This search went through 14 crystals of space group I4/mmm to find one with a Fermi velocity of 2.3 ×10⁵ m/s, within 0.5 ×10⁵ m/s, with the Fermi velocity obtained for each candidate in turn from AM05 calculations in SIESTA 5.4.2.

The table below gives the mean nearest-neighbour distance for each candidate, taken from calculations made earlier.

```
candidate  mean nearest-neighbour distance (Å)
Zr2Ag                                     2.99
Hf2Ag                                     2.96
InAg3                                     2.92
TiAl3                                     2.70
AlAu2                                     2.73
InNi3                                     2.57
Fe2Ni                                     2.44
VAl3                                      2.64
Al3Ag                                     2.84
Zn3Bi                                     2.97
Ti2Ag                                     2.81
LiAu3                                     2.79
MoAs2                                     2.67
Zn3In                                     2.85
```

The choice of the next candidate followed earlier results for crystals of space group I4/mmm, in which a larger mean nearest-neighbour distance was mostly accompanied by a higher Fermi velocity. InAg3 was taken first, and its Fermi velocity came out at 13.3 ×10⁵ m/s. Since the value was too high, the next candidate had a smaller mean nearest-neighbour distance. This was InNi3, with a mean nearest-neighbour distance of 2.57 Å, and it gave 1.9 ×10⁵ m/s. That result matched 2.3 ×10⁵ m/s within the tolerance, so the search stopped after two runs.